## Screening of crystals that contain barium by band gap

From a set of 13 crystals that contain barium, a crystal with a band gap of 3.213 eV, allowing a deviation of 0.100 eV, is to be found. Each candidate is calculated individually in VASP at the HSE06 level. The geometries are those obtained from an earlier relaxation with r2SCAN. Before the search, the mean atomic mass of each candidate is already available, as shown in the following table.

| candidate | structure | mean atomic mass (u) |
|---|---|---|
| BaZn3O4 | Cmmm | 50 |
| Ba2AlOsO6 | Fm-3m | 59 |
| Ba2PtGe3 | P6/mmm | 115 |
| Ba2TaFeO6 | Fm-3m | 61 |
| BaSrCdP2 | Cmc2_1 | 80 |
| BaSrSi | half-Heusler | 84 |
| BaCaSn2O6 | P4/mmm | 51 |
| Ba2ZrTiSe6 | Fm-3m | 89 |
| BaWS4 | I4_1/a | 75 |
| BaGa2SnO6 | P4/mmm | 49 |
| BaSr2Ti3O9 | P4/mmm | 40 |
| BaLiF3 | cubic perovskite | 40 |
| BaTiO3 | cubic perovskite | 47 |

Among crystals that contain barium, earlier results show that the band gap is mostly smaller where the mean atomic mass is higher. The candidates are chosen with this in mind.

The search starts with Ba2ZrTiSe6, which gives 0.282 eV.

This result is below the target, so a crystal with a lower mean atomic mass is taken next: Ba2TaFeO6, whose mean atomic mass is 61 u. It gives 2.815 eV.

Drawing a straight line through the last two points, the target should sit near a mean atomic mass of 57 u. Ba2AlOsO6 is nearest among those left, with 59 u, and comes out at 1.760 eV.

The result for Ba2AlOsO6 moved away from the target, contrary to the rule of thumb, which shows that the mean atomic mass is not the only factor. The search is continued. A lower mean atomic mass is sought in the next candidate because the last result lies below the target. This leads to BaTiO3, with 47 u, which gives 3.194 eV.

This is within the tolerance around the target of 3.213 eV, so this crystal is the one sought. The search is ended after four runs.